Among 9 crystals with the rock-salt structure, we seek one whose shear modulus is 18.9 GPa, within 1.0 GPa. Calculations with rev-vdW-DF2 in CP2K 2026.2 check the candidates one at a time.

Earlier calculations give the volume per atom of each candidate. The table lists them.

| candidate | volume per atom (Å³) |
|---|---|
| YN | 14.69 |
| RbF | 22.76 |
| KF | 19.05 |
| CsH | 32.11 |
| CdS | 20.89 |
| CsF | 27.63 |
| NaF | 12.54 |
| CdO | 13.49 |
| RbH | 26.68 |

A rule of thumb guides the next pick. In earlier results for crystals with the rock-salt structure, those with a larger volume per atom mostly have a lower shear modulus. The first candidate is YN. Its shear modulus comes out at 124.4 GPa. To bring the value down, we need a larger volume per atom. CsH has 32.11 Å³ and gives 7.8 GPa. The result is below the target. We turn to a crystal with a smaller volume per atom: CsF, at 27.63 Å³. Its result is 11.8 GPa. Fitting a straight line to the last two results gives a volume per atom of about 19.68 Å³. So KF is next, at 19.05 Å³. Its result is 18.8 GPa. That is close enough to 18.9 GPa. The search among the crystals ends here.